## On the biaxial strain in the (001) plane at which Si2GeO6 (C2) attains a set in-plane stress

The biaxial strain in the (001) plane is to be found at which Si2GeO6 (C2) has an in-plane stress of −0.9 GPa, within 0.2 GPa. Calculations are done with PET-MAD-S 1.6 in UPET 0.3.1. Runs are restricted to the settings -2, -1, +1 and +2 %.

The search begins at +1 %, which gives 0.8 GPa. So far the result is too high. It is known that more stretching needs more tensile stress. The next setting was therefore −1 %, which gave −0.9 GPa. The target of −0.9 GPa is met within the tolerance. The search is complete after two runs.